### CdSiCS (P3m1): finding the strain along [0001] under uniaxial stress for a given mean nearest-neighbour distance

We seek the strain along [0001] under uniaxial stress at which CdSiCS (P3m1) has a mean nearest-neighbour distance of 2.082 Å (tolerance 0.001 Å). The mean nearest-neighbour distance is calculated with PBEsol, using GPAW 26.7.0. The available settings are -1.5, -1, -0.5 and 0 %. Runs cannot be performed anywhere else.

The first run, at -1.5 %, gives 2.074 Å. At present the value is too low. It is known that stretching a crystal usually moves its atoms apart, so the search moves to -1 %. This gives 2.076 Å. The step was in the correct direction yet fell short, so we move further, to -0.5 %, and obtain 2.079 Å. A straight line through the two latest results meets the target near 0.00 %, so the next run is at 0 %: 2.082 Å. The result agrees with the target of 2.082 Å within the tolerance, so no further runs are needed.